The task is to find, among 15 germanium-doped crystals, one with a change in volume per atom of 1.681 % within 0.100 %. Candidates are calculated one by one with PBEsol in CP2K 2026.2.

From earlier calculations, the candidates have the following values of distance to the site's neighbours:

```
candidate    crystal structure                      defect  mean distance to neighbours (Å)
CaLi2SiO4                I-42m  Ge-doped, cell of 32 atoms                           1.7782
GaAl3N4                   P3m1  Ge-doped, cell of 32 atoms                           1.9771
Li3BS3                    Pnma  Ge-doped, cell of 28 atoms                           2.2696
AlInAsP                   Pmm2  Ge-doped, cell of 24 atoms                           2.4639
CaSb2                     Cmcm  Ge-doped, cell of 24 atoms                           3.0690
Ga3InSb4                 P-43m  Ge-doped, cell of 32 atoms                           2.7347
Al2AsP                   P-4m2  Ge-doped, cell of 32 atoms                           2.4581
ZnSnSb2                  I-42d  Ge-doped, cell of 40 atoms                           2.7243
NbFeSb            half-Heusler  Ge-doped, cell of 24 atoms                           2.5251
SnTe                 rock salt  Ge-doped, cell of 32 atoms                           2.9720
Sn2Pb4Te5Se               P3m1  Ge-doped, cell of 36 atoms                           3.1202
CaCuAs                P6_3/mmc  Ge-doped, cell of 24 atoms                           2.3810
Ti5Si3                P6_3/mcm  Ge-doped, cell of 32 atoms                           2.7330
InAs                  wurtzite  Ge-doped, cell of 36 atoms                           2.5594
AlGaSbP                    R3m  Ge-doped, cell of 28 atoms                           2.6094
```

Among germanium-doped crystals, a larger distance to the site's neighbours has mostly gone with a smaller change in volume per atom in earlier results, and the search uses this as a guide.

For the first candidate, Ge-doped Ti5Si3, the change in volume per atom comes out as 0.447 %.

The value is too low. With a smaller distance to the site's neighbours of 2.3810 Å, Ge-doped CaCuAs is next and gives 0.731 %.

Too low, so the search moves to a smaller distance to the site's neighbours. The choice is Ge-doped Li3BS3, with 2.2696 Å, which gives −3.693 %.

The result for Ge-doped Li3BS3 moved away from the target, against the rule of thumb, so the distance to the site's neighbours is not all that counts. To raise the result, a crystal with a smaller distance to the site's neighbours is taken: Ge-doped CaLi2SiO4 (1.7782 Å). Its result is 1.658 %.

The result lies within the tolerance, so this crystal is the one sought. The search took four runs.